## Selecting from crystals of four elements by elastic constant C33

The task is to find, among 13 crystals of four elements, a crystal whose elastic constant C33 is 322 GPa, with a tolerance of 20 GPa. Each candidate is calculated in turn using PET-MAD-S 1.6 in UPET. The following table shows the mean nearest-neighbour distance of the candidates, as found in earlier calculations.

```
candidate    structure  mean nearest-neighbour distance (Å)
Zn3CdTe2Se2       P3m1                                 2.56
ScGa6InN8        P-42m                                 1.98
Ti2MoSiC2       P6_3mc                                 2.20
In5As2P2N          R3m                                 2.46
Li2MoGeSe6         R-3                                 2.53
ZrNbCN            P3m1                                 2.25
TaWMoN3             R3                                 2.19
Cu2HgSiSe4         I-4                                 2.39
Al5InP2N4         P3m1                                 1.99
InBPN              R3m                                 1.81
Zn2Cd2SeS3        P3m1                                 2.40
Sr2InCdHg4        R-3m                                 3.22
TaNb2VN4          P3m1                                 2.18
```

Within crystals of four elements, earlier calculations suggest that a larger mean nearest-neighbour distance usually comes with a lower elastic constant C33. That tendency guides which candidate is tried next.

We start with Zn2Cd2SeS3. Its elastic constant C33 is 118 GPa. That is too low, so the next candidate is a crystal with a smaller mean nearest-neighbour distance: Al5InP2N4, whose mean nearest-neighbour distance is 1.99 Å. It gives 134 GPa. Since the value falls short of the target, the next candidate should have a smaller mean nearest-neighbour distance. This is InBPN, at 1.81 Å, which yields 336 GPa. This is the crystal that was sought, so the search stops after three runs.